At which strain along [001] under uniaxial stress does the volume per atom of Al2In4SbP5 (Pm) reach 24.789 Å³, within 0.040 Å³? Calculations with PBEsol in VASP answer this. A run can be set up at -4.5, -3, -1.5 and 0 %, but not at any other setting.

The search starts at 0 %. The result is 24.903 Å³. So far the result is too high. It is known that stretching a crystal usually gives it more volume. This points to -1.5 % as the next setting, which gives 24.705 Å³. Among the available settings, none hits the target. The results for -1.5 % and 0 % bracket 24.789 Å³, and these two settings are neighbours. The better of them is -1.5 %, with 24.705 Å³. By linear interpolation, the target would be reached at roughly -0.9 %.